Among 10 crystals of space group P4/mmm, one is sought whose volume per atom equals 15.5 Å³, to within 0.5 Å³. Candidates are calculated one after another with PBEsol, using SIESTA.

Each candidate's mean atomic mass has been determined previously and is shown below.

| candidate | mean atomic mass (u) |
|---|---|
| TaW3 | 183.12 |
| CuAg | 85.71 |
| Sr5AlAg4 | 89.66 |
| Ba2NbFeO6 | 51.94 |
| MgPbSeS | 85.63 |
| Sc2InBN4 | 33.95 |
| Ge2TeSe | 87.96 |
| ZrGa5Co | 71.25 |
| TaClO2 | 62.10 |
| BaCaHf2O6 | 63.04 |

Prior results for crystals of space group P4/mmm suggest that the volume per atom is mostly larger where the mean atomic mass is higher, and the search makes use of this relation.

The search begins with BaCaHf2O6, for which the calculation gives 13.9 Å³. This result is too low, so a crystal with a higher mean atomic mass is taken next: ZrGa5Co, whose mean atomic mass is 71.25 u. It gives 15.8 Å³. The result matches the target of 15.5 Å³, so this crystal is the one sought, found after two runs.